We want to find the pressure at which MgSnO2 (P4mm) has a lattice parameter a of 3.844 Å, allowing 0.003 Å either way. Each run is a calculation with PBE+D3(BJ) in VASP. Runs are available at 0, 2, 4 and 8 GPa and at no other settings.

Starting at 0 GPa, the calculation returns 3.865 Å.

It helps to recall that pressure usually shortens the lattice parameters. With the value too high, this points us toward 2 GPa, which gives 3.843 Å.

We are now close enough to the target of 3.844 Å, and the search is complete after two runs.